The biaxial strain in the (10-10) plane that brings the in-plane stress of Mg3As2 (P-3m1) to 0.73 GPa ± 0.20 GPa is sought, using revTPSS in VASP. Permitted settings for the runs are -2, -1, +1 and +2 %. Intermediate values are not available.

The first run, at −1 %, gives −0.90 GPa. The current value is too low, and more stretching needs more tensile stress. The search therefore moves to +2 %. The result there is 1.62 GPa. A linear estimate from the last two runs puts the target at about +0.9 %. The run at +1 %, the closest setting, gives 0.85 GPa. The target is met within the tolerance, which ends the search.